Memo: share of Ge replaced by C needed to reach a target formation energy for Si5Ge3Sn2 (Imm2)

Target: a formation energy of 0.3152 eV/atom for Si5Ge3Sn2 (Imm2), within 0.0300 eV/atom. The setting varied is share of Ge replaced by C, and the formation energy is calculated with PBEsol using the unnamed code. Only the following settings can be checked: 0, 33.3, 66.7 and 100 %.

The first run, at 0 %, gives 0.0881 eV/atom. Run one was made at the end of the range and returned too low a value. That leaves settings on one side only. 33.3 % comes next and gives 0.3049 eV/atom. This lies within tolerance of the target of 0.3152 eV/atom, and the search ends after two runs.